We look for a crystal among 13 crystals that contain silver whose volume per atom is 14.17 Å³, to within 0.10 Å³. Each candidate is calculated in turn with EAM, using LAMMPS. Known values of the mean atomic mass for the candidates are collected in this table.

| candidate | mean atomic mass (u) |
|---|---|
| Ag2Pd7 (P-31m) | 107 |
| AgAu (WC type) | 152 |
| Ag3Mo5 (C2/m) | 100 |
| NiCu4Ag3 (Cm) | 80 |
| AgAu (Pmmn) | 152 |
| AgW (CsCl type) | 146 |
| Cu3Ag (I4/mmm) | 75 |
| AgAu3 (Cu3Au type) | 175 |
| CoCu2Ag (R3m) | 73 |
| Co2Ag3 (R-3m) | 88 |
| AgPt (NiAs type) | 151 |
| Al3NiAg (R3m) | 50 |
| TaAgW3 (Cm) | 168 |

The choice of candidates is guided by earlier results for crystals that contain silver, in which a higher mean atomic mass mostly came with a larger volume per atom.

The search begins with CoCu2Ag. Its calculated volume per atom is 13.29 Å³. This is too low, so a crystal with a higher mean atomic mass is next: Ag3Mo5, whose mean atomic mass is 100 u. It gives 16.73 Å³. From a linear estimate through the last two results, the target lies near a mean atomic mass of 80 u. The closest remaining candidate is NiCu4Ag3, at 80 u, which gives 14.12 Å³. The search is complete after three runs, with this crystal as the result.